We look for the thickness of a film with (010) faces that gives AlGa3As2P2 (Cm) an ionisation energy of 5.51 eV, within 0.02 eV. Each run is a PBEsol calculation in Quantum ESPRESSO 7.5. Runs were possible at a fixed set of settings only. These were 3.9, 5.9, 7.9 and 9.8 Å.

We start at 7.9 Å. The result is 5.26 eV.

The result is below the target. We need a second point to learn the direction. At 3.9 Å, we get 5.51 eV. That meets the target of 5.51 eV, so the search is over.